Search among crystals that contain molybdenum for a prescribed formation energy

Target: a formation energy of −0.7372 eV/atom within 0.0300 eV/atom, among 8 crystals that contain molybdenum. Each candidate was calculated individually with PBEsol using the unnamed plane-wave code. The candidates and their volumes per atom, as obtained in earlier calculations, are as follows.

```
candidate          volume per atom (Å³)
VMoN (Imma)                        11.0
RhMo3 (P-6m2)                      14.9
TiCo4Mo (F-43m)                    11.7
Hf8Mo4CN3 (P-3m1)                  15.2
WMo2 (Cmcm)                        15.4
ZrTiMo2Si8 (Pm)                    14.6
IrMo (R-3m)                        14.6
Ta3MoC2 (P3m1)                     13.3
```

Within crystals that contain molybdenum, earlier results link a larger volume per atom to a higher formation energy in most cases. The candidates were chosen on this basis.

First, RhMo3 was calculated. The result is 0.1456 eV/atom. Too high. Moving to a smaller volume per atom, the next candidate is VMoN (11.0 Å³), which yields −0.7350 eV/atom. This crystal is the one sought, and the search ends after two runs.